Finding the pressure at which GaN (wurtzite) reaches a target transverse speed of sound

We want the pressure at which GaN (wurtzite) has a transverse speed of sound of 3.979 km/s. A tolerance of 0.008 km/s is allowed. The runs use PET-OMAD-S in UPET. The setting is limited to a fixed set. It can take 0, 4, 8 and 12 GPa, and nothing in between.

At 0 GPa, the first run gives 4.095 km/s.

The first run used the setting at one end of the range, and its value came out too high. Only settings on one side remain, so 8 GPa is next. It gives 3.979 km/s. That is close enough to 3.979 km/s. We stop here.